Setting the c-axis Drude plasma energy of Sc (hcp) by adjusting the pressure

We want the pressure at which Sc (hcp) has a c-axis Drude plasma energy of 5.265 eV, give or take 0.020 eV, and find it with PBE in VASP. The runs are restricted to 0, 1.5, 3 and 4.5 GPa. No other settings can be used.

Starting at 0 GPa, the result is 4.855 eV. The first setting tried sits at the edge of the range, and the result was too low. Only settings on one side are left to try. 3 GPa comes next and yields 5.143 eV.

From a straight line through the last two runs, the target should lie near 4.3 GPa. A run at 4.5 GPa, the nearest setting on offer, gives 5.277 eV. That is within the tolerance, and the search is complete.